I looked for a crystal among 10 crystals that contain niobium with a formation energy of -0.333 eV/atom, within 0.030 eV/atom, calculating the formation energy for one candidate at a time with PET-OMat-S in UPET.

From earlier calculations, I have the following values of mean nearest-neighbour distance for the candidates.

| candidate | structure | mean nearest-neighbour distance (Å) |
|---|---|---|
| Hf5NbB4 | P4/m | 2.28 |
| Ta2Nb3C5 | P-6m2 | 2.27 |
| NbCoNiIr | Pmmm | 2.64 |
| TiNbCu2 | P2/m | 2.67 |
| Nb2W3Mo3 | R-3m | 2.78 |
| Nb2CN | Imm2 | 2.25 |
| Nb2Cr2CN | P4mm | 2.04 |
| Ta2NbCrP4 | Pmn2_1 | 2.46 |
| NbSi2 | P6_222 | 2.59 |
| TiNbSi3Ge | C222 | 2.58 |

In earlier results for crystals that contain niobium, the ones whose mean nearest-neighbour distance is larger mostly have a formation energy that is higher. This trend, which I apply only within crystals that contain niobium, guided the choice. The first candidate is Nb2CN, whose formation energy comes out as -0.708 eV/atom. Since the result falls short of the target, the next candidate has a larger mean nearest-neighbour distance. I took NbSi2 (2.59 Å) and obtained -0.538 eV/atom. Because this is too low, I picked Nb2W3Mo3 next, with a larger mean nearest-neighbour distance (2.78 Å). The calculation yields -0.056 eV/atom. A straight line through the last two results puts the target at a mean nearest-neighbour distance of about 2.67 Å. Of the remaining candidates, TiNbCu2 comes nearest (2.67 Å), and it gives 0.012 eV/atom. This does not follow the rule of thumb: TiNbCu2 lies further from the target. The mean nearest-neighbour distance alone therefore does not decide the result, and I continued. Since the result exceeds the target, the next candidate has a smaller mean nearest-neighbour distance. I took NbCoNiIr (2.64 Å) and obtained -0.343 eV/atom. That is within the tolerance of the target, and I stopped the search at this crystal.